The goal is a bulk modulus of 29.6 GPa for SiO2 (I-42d), within 1.0 GPa, by adjusting the pressure. The runs below were done with PBEsol in Quantum ESPRESSO 7.5. Runs can be set up at 0, 2, 4 and 8 GPa, but not at any setting other than these.

I started at 0 GPa, which gives 23.1 GPa. The first run used a setting at one end of the range, and its value came out too low. That leaves only the settings on one side, so the next run uses 4 GPa. It gives 35.8 GPa. From a straight line through the two most recent results, the target should be at about 2.0 GPa. The run at 2 GPa, as close as possible to that, gives 28.9 GPa. That counts as a match for the target, and the search is finished after three runs.

The full list of runs, in the order they were carried out, is below.

| pressure (GPa) | bulk modulus (GPa) |
|---|---|
| 0 | 23.1 |
| 4 | 35.8 |
| 2 | 28.9 |